The question addressed here is at which thickness of a film with (0001) faces the density of states near the Fermi level of Hf (hcp) reaches 1.823 states/eV per atom, within 0.040 states/eV per atom, and it is answered by PBE calculations in Quantum ESPRESSO 7.5. Calculations are available only at 7.6, 12.6, 17.7 and 22.7 Å, so the answer can be given only in terms of these settings.

At 22.7 Å, the initial run produces 1.015 states/eV per atom. With the first run at one end of the range producing a value that was too low, only settings lying on one side were left to examine. Of these, 17.7 Å came next, and the result was 1.066 states/eV per atom. The last step went in the right direction but not far enough, so the next run is made further on, at 12.6 Å, giving 1.157 states/eV per atom. This is closer to the target but still short of it, and the search therefore continues in the same direction at 7.6 Å, which yields 1.812 states/eV per atom. With this value inside the tolerance, the search is complete, having taken four runs in total.